Which of these 12 crystals of three elements has a Debye temperature of 418 K, to within 20 K? We find out by calculating candidates one after another with PBE in CP2K 2026.2. For reference, the known values of mean atomic mass are:

```
candidate         structure  mean atomic mass (u)
ScAlO3                  R3m                  24.0
TaCo2Mo                Cmmm                  98.7
Ti2N2O               Cmc2_1                  27.9
CaTaO3     cubic perovskite                  53.8
In2PN                  P3m1                  68.7
ZnCdO2                 P3m1                  52.4
Al2CuIr              P4/mmm                  77.4
SiGeO4                  I-4                  27.5
ZnCdSe2                 R3m                  83.9
NiPtAs4              P2_1/c                  92.2
Al2InSb3               P3m1                  89.0
GaAlN2                P-4m2                  31.2
```

Earlier work on crystals of three elements gives a useful rule of thumb: higher mean atomic mass, mostly lower Debye temperature. That is what steers the next pick.

Our first run is on Al2InSb3, which gives 247 K. That is too low, so we move to a crystal with a lower mean atomic mass: CaTaO3, at 53.8 u. It gives 431 K. This crystal fits the requirement, which wraps up the search after two runs.